This search looks for a crystal with a Young's modulus of 75.51 GPa, within 6.00 GPa, among 11 crystals of space group P3m1. The Young's modulus is calculated with PET-OMAD-S in UPET 0.3.1, one candidate at a time.

Earlier calculations provide the starting data. The table lists the volume per atom for each candidate.

\begin{tabular}{lr}
\hline
candidate & volume per atom (Å³) \\
\hline
HfTaWN3 & 10.55 \\
CsKSn2P2 & 30.57 \\
Cd2HgTe2Se & 32.30 \\
Al2Ga3BN6 & 10.20 \\
AlInBi2 & 34.86 \\
HgCdTe2 & 34.44 \\
Ge9Sn4C3 & 20.81 \\
AlGa3P2N2 & 15.47 \\
HfTa2Si3C6 & 12.47 \\
Ga3InSb3As & 28.50 \\
AlIn2AsP2 & 24.54 \\
\hline
\end{tabular}

Among crystals of space group P3m1, a larger volume per atom mostly goes with a lower Young's modulus. The search uses this to choose the next candidate.

1. HgCdTe2 is calculated first. It gives 31.93 GPa.
2. The target is higher than this result. The next choice is Ga3InSb3As, whose volume per atom is smaller, at 28.50 Å³. It gives 59.51 GPa.
3. The last two results define a straight line in volume per atom. This line meets the target near 25.05 Å³. AlIn2AsP2 is nearest to that, at 24.54 Å³, and gives 79.32 GPa.

This is the crystal the search was looking for. It was found after three runs.